At what share of Ga replaced by Al does GaN (wurtzite) reach a volume per atom of 11.76 Å³, to within 0.06 Å³? Calculations with PBE in VASP 6.6.1 answer this. Any answer must be taken from the settings that can actually be run, which are 0, 33.3, 50, 83.3 and 100 %.

A first calculation at 50 % yields 11.19 Å³. The value is too low, but one run alone does not tell us which way to move. A second run at 83.3 % gives 10.82 Å³. That moved away from the target, so we turn round and try 33.3 %, on the other side, which gives 11.38 Å³. Right direction, not far enough: the next run goes on to 0 % and gives 11.77 Å³. That is close enough to the target of 11.76 Å³, and the search stops after four runs.

Summary of runs, earliest first:

```
share replaced (%)  volume per atom (Å³)
50                                 11.19
83.3                               10.82
33.3                               11.38
0                                  11.77
```